### Candidates among sheets that contain antimony for a set electron affinity

Which of 8 sheets that contain antimony has an electron affinity of 4.07 eV, within 0.03 eV? The electron affinity is calculated for one candidate at a time with PBE0@PBE in GPAW 26.7.0. Structure relaxation had been done beforehand with r2SCAN+D3(BJ).

From earlier calculations, the candidates have the following band gaps:

| candidate | form | band gap (eV) |
|---|---|---|
| BiSb3Te3Se3 | 2 layers | 1.18 |
| Bi2Sb2Te5S | single layer | 1.66 |
| Sb4Se3S3 | 2 layers | 2.14 |
| Bi3SbTe6 | single layer | 1.91 |
| BiSb3Te6 | single layer | 1.77 |
| SbBr3 | 2 layers | 4.34 |
| SbAsI6 | single layer | 3.37 |
| Bi2Sb4Te3Se6 | single layer | 1.78 |

Earlier calculations on sheets that contain antimony show band gaps and electron affinities mostly moving in opposite directions: a larger band gap tends to come with a smaller electron affinity. The search relies on this. The first candidate is Sb4Se3S3, with an electron affinity of 3.79 eV. This is too low, so the next candidate has a smaller band gap: BiSb3Te3Se3, at 1.18 eV. It gives 4.28 eV. A straight line through the last two results puts the target at a band gap of about 1.59 eV. Of the remaining candidates, Bi2Sb2Te5S comes nearest (1.66 eV) and gives 3.95 eV. The search is complete without a hit. Its guiding rule, applied to the results, places the band gap of the wanted crystal between 1.18 eV and 1.66 eV. All untried candidates fall outside this window. The closest value, 3.95 eV, was found for Bi2Sb2Te5S.